The question is which of 14 crystals of space group Imm2 has a band gap of 3.520 eV. A tolerance of 0.100 eV is allowed. Each candidate is calculated one at a time with RPBE in SIESTA. The structures used here come from a relaxation with PBE. The mean atomic mass is known for all candidates. The table gives it.

```
candidate,mean atomic mass (u)
VNiPt,102
BaSrZr2O6,50
ScPb2SbO6,68
TaNbAsP,95
ZrHf4C2N3,87
FeCoNi,58
HfTiVN3,53
Mg2ZnCd4HgTe8,112
ScPb2BiO6,76
SrZrAl2O6,33
Al5As4P,47
BaHfAl2O6,47
Ge5C,63
ScPb2AsO6,63
```

For crystals of space group Imm2, mean atomic masses and band gaps mostly move in opposite directions in earlier results. So a higher mean atomic mass points to a smaller band gap. The choice follows this rule. The first calculation is for HfTiVN3. It yields 0.000 eV. The value falls short of the target. We pick a lower mean atomic mass. SrZrAl2O6 has 33 u and yields 3.481 eV. This crystal fits. The search is complete after two runs.